### Sheets that contain bromine: selection of a candidate by ionisation energy

Among 11 sheets that contain bromine, one with an ionisation energy within 0.060 eV of 5.404 eV is sought. Calculations are performed with PBE in Quantum ESPRESSO 7.5 for a single candidate at a time. Earlier calculations provide the mean nearest-neighbour distance for every candidate, as given in the following table.

| candidate | mean nearest-neighbour distance (Å) |
|---|---|
| Cr3CoS4Br4 | 2.38 |
| CuTe2Br | 2.52 |
| AuBr | 2.49 |
| LiAlBr4 | 2.54 |
| CrSBr | 2.43 |
| HgBr2 | 2.68 |
| BiSbBr6 | 2.86 |
| CrBrO | 2.16 |
| CrCoS2Br2 | 2.34 |
| Ge2BrN | 2.18 |
| CoBr2 | 2.58 |

Since earlier results for sheets that contain bromine show a higher ionisation energy mostly where the mean nearest-neighbour distance is larger, the candidates are chosen with this in view. For CrSBr, the first candidate, the ionisation energy comes out as 5.867 eV. Since the result is too high, the search moves to a smaller mean nearest-neighbour distance. The candidate Cr3CoS4Br4, whose mean nearest-neighbour distance is 2.38 Å, gives 5.778 eV. The last two results, joined by a straight line, point to a mean nearest-neighbour distance of about 2.17 Å. Calculation for the nearest remaining candidate, CrBrO with 2.16 Å, returns 5.330 eV. A linear estimate from the last two results places the target near a mean nearest-neighbour distance of 2.20 Å. The nearest remaining candidate is Ge2BrN, with 2.18 Å, which yields 5.360 eV. Accordingly, this is the crystal sought, and the search is concluded.